At which biaxial strain in the (010) plane does LaYSiGeO7 (P1) attain a band gap of 4.298 eV, within 0.007 eV? The question was addressed by a series of PBE calculations in CP2K. The geometries were taken from an earlier relaxation with PBEsol. The runs are restricted to the settings 0, +1.2, +2.4 and +3.6 %.

The first run, at 0 %, gave 4.446 eV.

The first run was made at the extreme end of the available settings, and its result was too high. Only settings on one side therefore remain, and +1.2 % was taken next. It gave 4.420 eV.

The last step went in the right direction but not far enough, so the next run was made further on, at +2.4 %. It gave 4.369 eV.

Joining the last two results by a straight line puts the target at roughly +4.1 %. At +3.6 %, the nearest available setting, the result was 4.301 eV.

With this result inside the tolerance, the search was concluded after four runs.